Calculations with PBE in GPAW 26.7.0 are used to find the biaxial strain in the (0001) plane that gives Si3N4 (P6_3/m) a band gap of 3.707 eV, with a tolerance of 0.020 eV. The calculations used crystal structures relaxed with PBEsol. Runs are available at -2.4, -1.6, -0.8 and 0 % and at no intermediate or further settings.

Starting at -1.6 %, the calculated value is 3.886 eV.

The first value exceeds the target. To find which way to go, 0 % is tried next, which gives 4.192 eV.

The straight line through the two most recent results crosses the target at about -2.54 %. At -2.4 %, the nearest setting available, the result is 3.716 eV.

The result is within the tolerance, which ends the search. In total, three runs were needed.